**The thickness of a film with (110) faces that gives Sc3InN4 (P4/mmm) a chosen ionisation energy**

Calculations with PBE, run in the unnamed plane-wave code, were used to find the thickness of a film with (110) faces that brings the ionisation energy of Sc3InN4 (P4/mmm) to 3.935 eV, allowing a deviation of 0.002 eV. Calculations for this entry are available only at 4.6, 6.8, 9.1 and 11.4 Å.

A first calculation at 9.1 Å returns 3.931 eV. That falls short of the target, but one run alone does not reveal the direction to take. A second run at 4.6 Å yields 3.825 eV. That moved away from the target. Going to the other side, to 11.4 Å, gives 3.935 eV. With this the result falls inside the tolerance, so no further runs are needed.

Below, the same runs are set out one per row, following the order in which they were made.

```
thickness (Å),ionisation energy (eV)
9.1,3.931
4.6,3.825
11.4,3.935
```